The task is set for BaSn5 (P6/mmm). At which share of Sn replaced by Ga does its lattice parameter c come to 7.071 Å, within 0.005 Å? Calculations with PBEsol in GPAW 26.7.0 are used to answer this. Available settings: 0, 20, 60, 80 and 100 %. No other settings can be run.

At 0 %, a first value of 7.060 Å is obtained. Too low a value was returned by the first run. That run had been made at an extreme setting. For this reason the remaining candidates all lie on one side, and 20 % is taken next. The result is 7.083 Å. Between 0 % and 20 %, no further settings are available. The target of 7.071 Å falls between their results, but neither is within the tolerance. The closer value, 7.060 Å, is given by 0 %. By a straight line between the two results, the target would be reached at about 10 %.